Tuning the mean nearest-neighbour distance of GaTe (single layer) by strain along the line at right angles to a shortest lattice vector under uniaxial stress

Goal: find the strain along the line at right angles to a shortest lattice vector under uniaxial stress at which the mean nearest-neighbour distance of GaTe (single layer) reaches 2.594 Å, within 0.001 Å. Calculated with PBE in VASP 6.6.1. We can compute at 0, +1.5, +3 and +6 % and at no other settings.

First run at 0 %: 2.587 Å. Value too low at this point. Stretching a crystal usually moves its atoms apart, so we try +3 % next. The run gives 2.592 Å.

Good direction. Not enough. Tried +6 %: 2.598 Å. There is no setting that works. +3 % gives a result on one side of 2.594 Å, +6 % on the other. Both are outside the tolerance. We keep +3 %, with 2.592 Å, as the closest. Between the two, a straight line reaches the target at about +4.0 %.